The goal is to find the pressure at which the change in volume per atom for BAs (zinc blende) comes to -6.6 %, within 0.2 %. I ran PET-OMat-S calculations in UPET at several settings. Keep in mind that runs are only possible at 2.5, 5, 7.5 and 10 GPa, so the answer has to be one of those settings.

Starting at 7.5 GPa, the result is -5.1 %.

That's too high, and from one run there's no telling which way to go, so the second run is at 10 GPa. It gives -6.6 %.

That sits within the tolerance of the target, so no further runs are needed. Total: two runs.